**Finding the biaxial strain in the (0001) plane that gives Zn2SeS (P3m1) a chosen mean nearest-neighbour distance**

The question now is at which biaxial strain in the (0001) plane the mean nearest-neighbour distance of Zn2SeS (P3m1) reaches 2.366 Å, to within 0.001 Å. I answer it with r2SCAN calculations in VASP. I can only run the calculation at -1.6, -0.8, 0, +0.8 and +1.6 %, so I will restrict the search to these settings.

Starting at 0 %, I find 2.372 Å. The current result is too high. I use the fact that stretching a crystal usually moves its atoms apart, so -0.8 % is the natural next step. It gives 2.366 Å. That is within the tolerance, so I stop here.